Which biaxial strain in the (001) plane yields the wanted mean nearest-neighbour distance in Pd4Se (P-42_1c)

At what biaxial strain in the (001) plane does the mean nearest-neighbour distance of Pd4Se (P-42_1c) reach 2.4927 Å, within 0.0010 Å? Calculations with PBEsol in CP2K answer this. The available settings are -1, -0.5, 0, +0.5 and +1 %. No others can be computed.

At 0 %, the result is 2.4785 Å. Current value: too low. Because stretching a crystal usually moves its atoms apart, we move to +0.5 %. Result: 2.4850 Å.

By a linear estimate, the target lies at about +1.09 %. The closest available setting is +1 %, and it gives 2.4923 Å. That is within the tolerance, so no further run is needed. Total: three runs.